Target: a uniaxial stress of −1.1 GPa for Si13Ge (Cm), within 0.2 GPa. Setting to vary: strain along [010] under uniaxial stress. Each value is calculated with PET-OMAD-S in UPET 0.3.1. Runs are possible only at -1.6, -0.8, +0.8 and +1.6 %.

At +0.8 %, the first run gives 1.0 GPa. So far the value is too high. Physics helps here: more stretching needs more tensile stress. The next run therefore uses −0.8 % and gives −1.1 GPa. The result lies within the tolerance, so the search is over.